Searching crystals of space group I4/mmm for a given volume per atom

Which of 11 crystals of space group I4/mmm has a volume per atom of 13.7 Å³, within 0.2 Å³? The volume per atom is calculated for one candidate at a time with EAM in LAMMPS. The following table gives the known mean atomic mass of each candidate.

| candidate | mean atomic mass (u) |
|---|---|
| Zr2Cu | 82.0 |
| Pd | 106.4 |
| Au2Pt | 196.3 |
| Fe4Co3Ni | 57.4 |
| FeCo2Ni | 58.1 |
| Cu3Ag | 74.6 |
| Ni5Pd3 | 76.6 |
| Al2Pt | 83.0 |
| FeCo2Pd | 70.0 |
| Cu3Pd5 | 90.3 |
| Fe5Cu3 | 58.7 |

For crystals of space group I4/mmm, previous results link the two properties. A higher mean atomic mass usually comes with a larger volume per atom. This guides the choice.

The search starts with Al2Pt. The result is 15.7 Å³.

Too high a result points to a crystal with a lower mean atomic mass. The choice is Fe4Co3Ni, with 57.4 u. It yields 11.4 Å³.

By a linear estimate from the last two results, the target corresponds to a mean atomic mass near 71.1 u. The closest remaining candidate is FeCo2Pd (70.0 u), which yields 12.3 Å³.

Too low a result points to a crystal with a higher mean atomic mass. The choice is Zr2Cu, with 82.0 u. It yields 19.8 Å³.

The straight line through the previous two results points to a mean atomic mass of about 72.2 u. The nearest candidate left is Cu3Ag, whose mean atomic mass is 74.6 u. The result is 13.5 Å³.

This meets the target of 13.7 Å³ within the tolerance. The crystal sought has been found after five runs.